# Picking a crystal by its change in volume per atom: a look at cadmium-doped crystals that contain nitrogen

The search is for one of 13 cadmium-doped crystals that contain nitrogen with a change in volume per atom of 2.62 %, give or take 0.10 %. Each candidate is calculated in turn with PET-OMat-S in UPET 0.3.1. The distance to the site's neighbours of every candidate is known from previous calculations. Here they are:

| candidate | crystal structure | defect | mean distance to neighbours (Å) |
|---|---|---|---|
| GaAl3N4 | Cm | Cd-doped, cell of 32 atoms | 2.1913 |
| Sc2GaInN4 | R-3m | Cd-doped, cell of 32 atoms | 2.3492 |
| B6Sb5N | P31m | Cd-doped, cell of 36 atoms | 2.1120 |
| ScInN2 | P4/mmm | Cd-doped, cell of 32 atoms | 2.3706 |
| Al2GaN3 | P3m1 | Cd-doped, cell of 24 atoms | 2.1757 |
| YScN2 | P3m1 | Cd-doped, cell of 36 atoms | 2.4768 |
| Sc2GaIn3N6 | P4mm | Cd-doped, cell of 48 atoms | 2.4366 |
| AlAsN2O | Cc | Cd-doped, cell of 30 atoms | 2.1726 |
| Sc3InN4 | Pmmm | Cd-doped, cell of 32 atoms | 2.3781 |
| Al3Ga3PN5 | P3m1 | Cd-doped, cell of 36 atoms | 2.2411 |
| AlGa3In2N6 | P3m1 | Cd-doped, cell of 48 atoms | 2.2317 |
| NbN | NiAs type | Cd-doped, cell of 36 atoms | 2.3538 |
| AlGa2In3N6 | P3m1 | Cd-doped, cell of 36 atoms | 2.2096 |

Past results for cadmium-doped crystals that contain nitrogen point the way, since a larger distance to the site's neighbours in these crystals has mostly come with a smaller change in volume per atom.

1. First up is Cd-doped YScN2, and its change in volume per atom is 1.23 %.
2. That falls short of the target, which points to a smaller distance to the site's neighbours. The choice is Cd-doped NbN, with a distance to the site's neighbours of 2.3538 Å, and it comes out at 0.93 %.
3. So Cd-doped NbN went the wrong way. The rule of thumb does not always hold, and the distance to the site's neighbours is only part of the picture. Since the value falls short, we look for a smaller distance to the site's neighbours and choose Cd-doped AlGa2In3N6, with 2.2096 Å. Its result is 0.35 %.
4. Cd-doped AlGa2In3N6 breaks the rule of thumb. Its result lies further from the target, which shows that the distance to the site's neighbours alone does not decide the outcome. Since the value falls short, we look for a smaller distance to the site's neighbours and choose Cd-doped B6Sb5N, with 2.1120 Å. Its result is 4.27 %.
5. A linear estimate from the last two results points to a distance to the site's neighbours near 2.1531 Å. Of those still untested, Cd-doped AlAsN2O is closest at 2.1726 Å, and it comes out at 3.61 %.
6. That is too high, so the next pick has a larger distance to the site's neighbours: Cd-doped GaAl3N4, at 2.1913 Å. It gives 2.61 %.

This crystal fits the target of 2.62 %, and the search ends here.